The search concerned 9 crystals of the CsCl type. A lattice parameter a of 4.32 Å, with a tolerance of 0.04 Å, was to be found, and the candidates were calculated one at a time at the CHGNet 0.3.0 level with the chgnet package. The mean atomic mass, already known for each candidate, is listed in the following table.

```
candidate,mean atomic mass (u)
TmZn,117
CaCd,76
MgAg,66
MnZn,60
TiCo,53
ScAg,76
BaCd,125
CoSi,44
TiPt,121
```

Among crystals of the CsCl type, a higher mean atomic mass has mostly been found together with a larger lattice parameter a in earlier results. The choice of the next candidate is guided by this.

1. A first calculation for TmZn gave 3.52 Å.
2. A result below the target was obtained, so BaCd was selected, having a higher mean atomic mass of 125 u. The calculation gave 4.30 Å.

This crystal is therefore the one that was sought, and the search is ended.